**Finding the right share of In replaced by Ga for a chosen density in InAs (wurtzite)**

The aim is to find the share of In replaced by Ga that gives InAs (wurtzite) a density of 5.295 g/cm³, within 0.010 g/cm³. This is worked out with a series of calculations using PBEsol in VASP. Results can be obtained for 0, 25, 50, 75 and 100 % and nothing in between.

At 50 %, the first calculation comes out at 5.453 g/cm³. That is too high, and a single run does not show which way to go, so the next run is at 25 %. It gives 5.513 g/cm³. Since the value drifted further from the target, we switch to the other side, at 75 %, and get 5.379 g/cm³. The value is heading toward the target but falls short, so we push on to 100 %, which gives 5.298 g/cm³. That is within the tolerance, so the search ends here after four runs.